The task is to find which of 8 crystals of space group P-4m2 that contain phosphorus has a band gap of 0.293 eV, within 0.050 eV. We shall calculate the band gap with PBEsol in ABINIT 10.8.3, taking one candidate after another. Earlier calculations give the formation energy for every candidate, as shown here.

\begin{tabular}{lr}
\hline
candidate & formation energy (eV/atom) \\
\hline
Al3InAs2P2 & -0.42 \\
Ga3InTl2P6 & -0.14 \\
AlPN2 & -0.18 \\
InBP2 & 0.03 \\
Al2Ga3InP6 & -0.41 \\
Ga2SbP & -0.20 \\
Ga3InP4 & -0.34 \\
Ga2AsP & -0.35 \\
\hline
\end{tabular}

Among crystals of space group P-4m2 that contain phosphorus, a higher formation energy has mostly gone with a smaller band gap in earlier results, and this helps us decide what to try next.

1. Our first calculation is for Al3InAs2P2, and it gives 1.211 eV.
2. Too high. Following the rule of thumb, we move to a higher formation energy and try AlPN2 (-0.18 eV/atom), which gives 0.000 eV.
3. Using a linear estimate from the last two results, the target should lie at a formation energy of about -0.24 eV/atom. The nearest candidate left is Ga2SbP, at -0.20 eV/atom, which gives 0.256 eV.

This lies within the tolerance, so we have found our crystal after three runs.